Identifying a crystal with a specified band gap among crystals of three elements

We looked for a band gap of 2.049 eV, within 0.080 eV, among 11 crystals of three elements. One candidate at a time was calculated with PBE in PySCF. All structures were first relaxed with PBEsol, a method other than the one used here.

The mean atomic mass of each candidate is already known and is listed below.

| candidate | structure | mean atomic mass (u) |
|---|---|---|
| CsK3S6 | Cm | 44.26 |
| Ba4TeSe3 | Pm-3m | 114.23 |
| TiGe2O6 | C2 | 32.12 |
| RuPbO3 | cubic perovskite | 71.25 |
| Al2SbAs | R3m | 62.66 |
| InAlN2 | Pmn2_1 | 42.45 |
| ZrTiO4 | Cmmm | 33.85 |
| CdZnS2 | P-4m2 | 60.48 |
| EuAg3Au2 | Cmmm | 144.92 |
| In3Ag6Au5 | P3m1 | 141.18 |
| TaSiC2 | P6_3mc | 58.26 |

Earlier results for crystals of three elements show that those with a higher mean atomic mass mostly have a smaller band gap. This trend guides the choice of candidates.

We started with Al2SbAs, which gave 0.458 eV. With the result below the target, we turned to TiGe2O6, whose mean atomic mass of 32.12 u is lower. It yielded 3.974 eV. Drawing a straight line through the last two results gives a mean atomic mass of about 48.84 u for the target. We chose CsK3S6, at 44.26 u, and obtained 1.298 eV. A linear estimate based on the last two results points to a mean atomic mass of about 40.85 u. The next candidate was therefore InAlN2, at 42.45 u, which gave 1.107 eV. For InAlN2, the result went in the wrong direction. The mean atomic mass alone therefore does not settle the outcome. To raise the result, the next candidate needed a lower mean atomic mass. ZrTiO4, with 33.85 u, gave 2.071 eV. It is therefore the crystal that was looked for. The search required five runs.